At what biaxial strain in the (001) plane does Co3PtSi3Ge (Pm) have a density of 8.220 g/cm³, to within 0.020 g/cm³? I find out with calculations in the unnamed code, using PBE. Calculations can be done at -1.2, 0, +1.2 and +2.4 % and at no other settings.

Beginning with -1.2 %, I get 8.551 g/cm³.

With the value too high at this point, I use the fact that stretching a crystal usually lowers its density. Accordingly I run 0 % next, which gives 8.439 g/cm³.

From the last two runs, a straight line points to about +2.3 %. At +2.4 %, the nearest available setting, the result is 8.226 g/cm³.

With this value inside the tolerance, the search is complete after three runs.